For Fe3CoNi (Fmm2), the aim is a volume per atom of 10.823 Å³, within 0.004 Å³, and the biaxial strain in the (100) plane needed for it is sought through calculations with PBEsol in VASP. Runs could be performed at -3.6, -2.4, -1.2 and 0 % and at no other settings.

At 0 %, the first run yields 10.903 Å³. The value so far was too high. Since stretching a crystal usually gives it more volume, the next run moved to −1.2 %, which gave 10.858 Å³. By a linear estimate from the last two runs, the target lies at about −2.1 %. At −2.4 %, the nearest setting available, the value is 10.829 Å³.

Although the last step moved in the right direction, it fell short, and a run further on at −3.6 % gives 10.820 Å³. The result falls within the tolerance, which concluded the search. Interpolating between the runs places the exact value of 10.823 Å³ at about −3.20 %.